### A target bulk modulus among crystals of space group R-3m

Calculations with PBEsol, run in VASP, are used here to find which of 10 crystals of space group R-3m has a bulk modulus of 165 GPa, within a tolerance of 6 GPa, testing one candidate at a time.

The table below gives the volume per atom for each candidate, taken from earlier calculations.

| candidate | volume per atom (Å³) |
|---|---|
| NaBiSe2 | 26.394 |
| Ge3SnTe4 | 27.012 |
| NaTlO2 | 13.488 |
| AlSbN2 | 11.580 |
| Li2GaNi3 | 12.639 |
| Mg5Zn2O7 | 9.452 |
| NiO | 8.743 |
| Al4C3 | 11.486 |
| LaTlSe2 | 30.793 |
| LiYS2 | 19.598 |

The choice of candidates is guided by what earlier results show for crystals of space group R-3m: a larger volume per atom usually comes with a lower bulk modulus.

1. Starting with NaTlO2, we find a bulk modulus of 84 GPa.
2. Too low, so we move to a smaller volume per atom. The choice is NiO, whose volume per atom is 8.743 Å³, and its result is 224 GPa.
3. Joining the last two results with a straight line points to a volume per atom near 10.743 Å³. The closest remaining candidate is Al4C3, at 11.486 Å³, which yields 166 GPa.

The value now falls within the accepted range around the target, so this is the crystal the search was after.